The question addressed by these SCAN calculations in VASP 6.6.1 is at which biaxial strain in the (0001) plane the density of In3AsP2 (P3m1) equals 5.150 g/cm³, within a tolerance of 0.010 g/cm³. Only the settings -1.5, -0.75, 0, +0.75 and +1.5 % were available for the runs.

A first calculation at 0 % returns 5.045 g/cm³.

At this point the result is too low. It is known that stretching a crystal usually lowers its density. This points the search toward −1.5 %, where the value is 5.155 g/cm³.

This is within the tolerance of the target, so the search ends here.

Between the runs, the value would equal 5.150 g/cm³ exactly at roughly −1.432 %, by interpolation.